**Finding the thickness of a film with (110) faces that gives CdSe (zinc blende) a chosen electron affinity**

This section searches for the thickness of a film with (110) faces that gives CdSe (zinc blende) an electron affinity of 4.30 eV, within 0.03 eV, using r2SCAN in GPAW. In this workflow the setting can take the values 4.3, 6.5, 8.6 and 10.8 Å and nothing in between.

A first run at 6.5 Å yields 4.02 eV. The result lies below the target. A second run at 10.8 Å is needed to find the direction, and it gives 4.32 eV. This meets the target within the tolerance, and the search is complete after two runs.